Which number of layers gives SbP (Aem2) the wanted energy above the bulk

The goal is the number of layers that brings the energy above the bulk of SbP (Aem2) to 0.786 J/m², with a tolerance of 0.004 J/m². The runs use PBE+D3(BJ) in VASP 6.6.1. The available runs cover 1, 2, 3 and 4 layers and no other settings.

The first run, at 3 layers, gives 0.777 J/m².

Too low, and with only one run the right direction is unclear, so we probe 4 layers, which returns 0.787 J/m².

With the result inside the tolerance around the target of 0.786 J/m², the search finishes after two runs.